Calculations with PBEsol in VASP 6.6.1 were used to find at which biaxial strain in the (100) plane the density of NbFePb2O6 (P4/mmm) came to 9.043 g/cm³, within 0.020 g/cm³. No runs were possible at settings other than -1.5, -0.75, 0, +0.75 and +1.5 %.

A first run was made at -0.75 %, giving 8.942 g/cm³. The value so far was too low. Since stretching a crystal usually lowers its density, the next run used -1.5 %, which gave 9.030 g/cm³. This met the target within the tolerance. In all, two runs were made.